We are looking among 12 crystals of space group Im-3m for one with a volume per atom of 15.5 Å³, to within 0.3 Å³. Each candidate is calculated separately with PBE+U in VASP.

For every candidate we already know the mean atomic mass. It is listed below.

| candidate | mean atomic mass (u) |
|---|---|
| Gd6Al4Pt13 | 155.98 |
| Rb4MgMn3F12 | 37.95 |
| Gd3Ni6Ge2 | 88.11 |
| Gd4Ni6IrSi6 | 78.93 |
| Gd3Al2Co6 | 79.94 |
| Rb4ZnNi3F12 | 40.57 |
| Cr3BiF12 | 37.06 |
| Na4MgFe3F12 | 25.59 |
| Eu3Zn6Ge2 | 90.31 |
| Gd4RhIr6Ge6 | 136.53 |
| Gd6Cd4Ni13 | 93.75 |
| Eu4Ga12Pd | 91.23 |

Earlier results for crystals of space group Im-3m show that those with a higher mean atomic mass mostly have a larger volume per atom. We use this to guide the choice among the candidates.

We begin with Rb4ZnNi3F12 and obtain 14.2 Å³. That is too low, so next we take a crystal with a higher mean atomic mass: Gd4Ni6IrSi6, whose mean atomic mass is 78.93 u. It gives 15.7 Å³. That is close enough to 15.5 Å³, and this crystal is the one we were after.